Locating a chosen Debye temperature within crystals of space group P6/mmm

This section describes how I searched 13 crystals of space group P6/mmm for a Debye temperature of 1140.35 K (within 30.00 K), computing the Debye temperature for each candidate in turn with PET-OMAD-S in UPET. The mean nearest-neighbour distance of each candidate is known from earlier calculations and is listed below.

```
candidate  mean nearest-neighbour distance (Å)
Hf3NbB8                                  2.020
VB2                                      1.907
MgTi3B8                                  1.950
HfTa3B8                                  1.995
NbMoB4                                   1.982
LaYRu6B4                                 2.309
ScNbB4                                   2.007
LaGa2                                    2.742
TaB2                                     1.996
Y3ZrB8                                   2.113
HfAl3B8                                  1.952
NbB2                                     2.002
HfBe5                                    2.227
```

Among crystals of space group P6/mmm, a larger mean nearest-neighbour distance has mostly gone with a lower Debye temperature in earlier results, and I chose candidates accordingly.

For the first candidate, HfAl3B8, the calculation gives 742.47 K. Because this is too low, I picked VB2 next, with a smaller mean nearest-neighbour distance (1.907 Å). The calculation yields 1111.30 K. This meets the target: VB2 has 1111.30 K, and I stopped after two runs.